Which of 15 crystals that contain magnesium has a band gap of 2.498 eV, within 0.200 eV? We answer this by calculating the band gap of one candidate after another with vdW-DF2 in SIESTA. Prior to these calculations, the structures were relaxed with PBEsol. The candidates and their known mean atomic mass are as follows.

```
candidate           mean atomic mass (u)
MgCoO2 (R-3m)                       28.8
Mg5ZnO6 (C2/m)                      23.6
MgZn4CdO6 (Cm)                      41.2
CaMgO2 (P3m1)                       24.1
Mg3HgTe3S (Pmm2)                    86.0
MgGeO3 (C2/c)                       29.0
MgZnO2 (P3m1)                       30.4
MgPb (C2/m)                        115.8
MgCoO2 (P3m1)                       28.8
MgTiCo6C2 (P4/mmm)                  45.0
MgCd5Te3Se3 (P3m1)                 100.5
Mg2ScTa (Pmm2)                      68.6
MgSnO2 (P3m1)                       43.8
MgZnSi2N4 (Pc)                      25.2
MgSnO3 (Pca2_1)                     38.2
```

For crystals that contain magnesium, earlier results indicate that the band gap is mostly smaller where the mean atomic mass is higher. This trend guides the search. The first candidate is MgSnO2, with a calculated band gap of 0.245 eV. This is below the target, so a crystal with a lower mean atomic mass is next: Mg5ZnO6, with 23.6 u. It gives 3.907 eV. A straight line through the two most recent results meets the target at a mean atomic mass near 31.4 u. The nearest remaining candidate, MgZnO2 with 30.4 u, gives 1.954 eV. Being below the target, the result calls for a lower mean atomic mass. The next candidate, MgZnSi2N4 at 25.2 u, gives 3.895 eV. To lower the result, we select MgGeO3, with a higher mean atomic mass of 29.0 u. Its value is 2.522 eV. It is the crystal that was looked for, and the search ends here.